# A screen of films that contain carbon by electron affinity

The runs below search 14 films that contain carbon for one whose electron affinity is 0.93 eV, allowing 0.10 eV either way. Each run covers one candidate and uses PBE in SIESTA. Structural relaxation was done beforehand with PBEsol, and the values here were calculated on those structures.

Previous calculations provide the band gap of each candidate. They are summarised in the table below.

```
candidate       crystal structure    film  band gap (eV)
Al4C3(11-20)                 R-3m   6.7 Å           1.43
Si4GeC(11-20)                P3m1   3.6 Å           0.53
CdSiTeC(11-20)               P3m1   7.7 Å           0.46
ZrSiC2(11-20)                 R3m   9.9 Å           0.78
Ge3C(11-20)                   R3m   3.6 Å           0.48
Si2GeC(010)                    Cm   3.5 Å           0.89
GeSn2C(11-20)                 R3m   5.9 Å           0.20
Si3C(11-20)                  P3m1   6.7 Å           0.15
Si3Ge2C(100)                 Imm2   3.6 Å           0.80
Li4PC2N3(110)                Amm2   4.0 Å           3.50
CsCNO(100)                   Pnma  11.7 Å           4.74
SnGeSiC(11-20)                R3m   3.7 Å           0.84
BaP2C(10-10)                 R-3m   9.0 Å           0.91
BaCSNCl(010)               P2_1/m   9.2 Å           4.06
```

Within films that contain carbon, previous results show an opposite trend between the two properties: as the band gap increases, the electron affinity mostly decreases. The next candidate is chosen with this in mind. The search begins with GeSn2C(11-20), which gives 4.01 eV. The last result is too high, so a crystal with a larger band gap is next: BaCSNCl(010), whose band gap is 4.06 eV. It gives 1.54 eV. That is above the target. The next candidate therefore has a larger band gap: CsCNO(100), at 4.74 eV, which gives 0.92 eV. The target is met by CsCNO(100), with a result of 0.92 eV. This took three runs.